The aim is to find, among 12 crystals that contain manganese, a crystal with a formation energy of −0.59 eV/atom, to within 0.10 eV/atom. Each candidate is calculated in turn with PBEsol in VASP.

For guidance, here is the mean atomic mass of each candidate, known beforehand.

| candidate | structure | mean atomic mass (u) |
|---|---|---|
| MnZnSe2 | P-3m1 | 69.56 |
| Mn2GaCo4Ge | R-3m | 61.00 |
| MnFeNi2 | F-43m | 57.04 |
| MnAl2B6 | C2/m | 19.31 |
| CaMnCdO4 | I4mm | 38.77 |
| MnNi2Pt | Cmmm | 91.85 |
| SrMnWO6 | P312 | 46.93 |
| NbMnN | I4_1md | 53.95 |
| MnFeCo2Ni4 | P-4m2 | 57.93 |
| Mn2NiCuBiSb | Pmm2 | 93.81 |
| NbMnO4 | Cmmm | 35.31 |
| Ti2MnAl2FePd2 | P-4m2 | 59.17 |

Guide for the choice: in earlier results for crystals that contain manganese, crystals with a higher mean atomic mass have mostly had a higher formation energy. First, SrMnWO6: −2.37 eV/atom. Below the target, so the next candidate should have a higher mean atomic mass. MnNi2Pt, at 91.85 u, gives −0.10 eV/atom. Too high. I pick MnZnSe2, with a lower mean atomic mass of 69.56 u, and get −0.33 eV/atom. That is too high, so I turn to a crystal with a lower mean atomic mass: Mn2GaCo4Ge, at 61.00 u. It gives −0.28 eV/atom. Mn2GaCo4Ge moved the result further from the target, so the mean atomic mass alone is not a reliable guide. Being too high, the result calls for a lower mean atomic mass. NbMnN, with 53.95 u, gives −0.58 eV/atom. This is the crystal I was looking for, so the search ends here.